**Selection from crystals with the zinc-blende structure by lattice parameter a**

Which of 16 crystals with the zinc-blende structure has a lattice parameter a of 4.558 Å, within 0.080 Å? The lattice parameter a is calculated for one candidate at a time with PBE+D3(BJ) in VASP.

The mean atomic mass of each candidate is already known and is listed below.

<table>
<tr><th>candidate</th><th>mean atomic mass (u)</th></tr>
<tr><td>CdS</td><td>72</td></tr>
<tr><td>CuI</td><td>95</td></tr>
<tr><td>BeSe</td><td>44</td></tr>
<tr><td>InP</td><td>73</td></tr>
<tr><td>AlN</td><td>20</td></tr>
<tr><td>InSb</td><td>118</td></tr>
<tr><td>BP</td><td>21</td></tr>
<tr><td>CdTe</td><td>120</td></tr>
<tr><td>BeS</td><td>21</td></tr>
<tr><td>BAs</td><td>43</td></tr>
<tr><td>HgSe</td><td>140</td></tr>
<tr><td>TiB</td><td>29</td></tr>
<tr><td>SnSe</td><td>99</td></tr>
<tr><td>AuW</td><td>190</td></tr>
<tr><td>GaP</td><td>50</td></tr>
<tr><td>ZnS</td><td>49</td></tr>
</table>

Earlier results for crystals with the zinc-blende structure show that those with a higher mean atomic mass mostly have a larger lattice parameter a. This guides the choice.

Run 1 is AuW. Its lattice parameter a is 5.765 Å. To bring the value down, InSb is taken next, with a lower mean atomic mass of 118 u. It gives 6.544 Å. The result for InSb lies further from the target, although the mean atomic mass suggested otherwise. The search continues with this in mind. Since the value is above the target, a candidate with a lower mean atomic mass follows: AlN, at 20 u. Result: 4.369 Å. Linear estimate: mean atomic mass about 29 u. Nearest remaining candidate: TiB, at 29 u. Result: 4.903 Å. The result exceeds the target. Next is a crystal with a lower mean atomic mass, BP (21 u), which gives 4.505 Å. The target value 4.558 Å is met by this crystal, and the search stops.